## Adjusting the share of Ti replaced by V to give TiO2 (Pbca) a chosen lattice parameter c

Here I looked for the share of Ti replaced by V that gives TiO2 (Pbca) a lattice parameter c of 5.399 Å, allowing a deviation of 0.007 Å. All runs used r2SCAN in the unnamed plane-wave code. Since the calculations can only be done at 0, 37.5, 50, 87.5 and 100 %, the question really comes down to which of these settings gets closest.

Starting at 0 %, the value is 5.457 Å. Starting at an extreme setting has a useful consequence here: the value was too high, so every remaining candidate lies on the same side. The next run used 50 % and returned 5.380 Å. Drawing a straight line through the last two results puts the target at roughly 38 %. The closest setting I could use is 37.5 %, and it gives 5.402 Å. This is close enough to the target of 5.399 Å, and the search ends after three runs.